The task: find which of 13 crystals of space group P-6m2 that contain tellurium reaches a density of states near the Fermi level of 0.23 states/eV per atom, within 0.02 states/eV per atom, calculating one candidate at a time with r2SCAN+rVV10 in VASP.

Earlier calculations supply the following values of volume per atom:

| candidate | volume per atom (Å³) |
|---|---|
| ZrMoTe2S2 | 22.6 |
| TaTeS | 23.1 |
| HgSnTeSe | 32.3 |
| CdSnTe2 | 40.5 |
| TiTeSe | 25.1 |
| SnTeS | 26.5 |
| HfMoTe2S2 | 22.4 |
| ReTeS | 21.4 |
| TiMoTe4 | 26.8 |
| CdPbTe2 | 41.4 |
| TiMoTe2S2 | 22.1 |
| ReWTe4 | 26.2 |
| TaMoTe4 | 26.7 |

Earlier results for crystals of space group P-6m2 that contain tellurium show that those with a larger volume per atom mostly have lower values of density of states near the Fermi level. This guides the choice. The first result, for SnTeS, is 0.38 states/eV per atom. The value is too high, so HgSnTeSe is tried next for its larger volume per atom of 32.3 Å³. It gives 0.31 states/eV per atom. Through the last two results, a straight line meets the target near a volume per atom of 38.9 Å³. CdSnTe2, with 40.5 Å³, is closest of those left and gives 0.23 states/eV per atom. The search therefore ends here with the crystal sought.